**Si2GeO6 (C222): adjusting pressure to obtain a required lattice parameter c**

This brief records a search for the pressure that brings the lattice parameter c of Si2GeO6 (C222) to 5.6789 Å, to within 0.0030 Å, using rigid-ion Morse as implemented in LAMMPS. Calculations are available only at the following settings: 0, 2, 4, 6 and 8 GPa.

The run at 0 GPa returns 5.7444 Å. At this stage the result is too high. It is known that pressure usually shortens the lattice parameters. The search therefore moves to 2 GPa, where the value is 5.7230 Å. A linear estimate from the last two results places the target near 6.1 GPa. At 6 GPa, the closest setting available, the value is 5.6894 Å. A straight line through the last two runs reaches the target at about 7.3 GPa. The nearest available setting, 8 GPa, gives 5.6770 Å. This meets the target within the tolerance. The search concludes after four runs.

The runs described above are collected in the table that follows, ordered as they were performed.

| pressure (GPa) | c (Å) |
|---|---|
| 0 | 5.7444 |
| 2 | 5.7230 |
| 6 | 5.6894 |
| 8 | 5.6770 |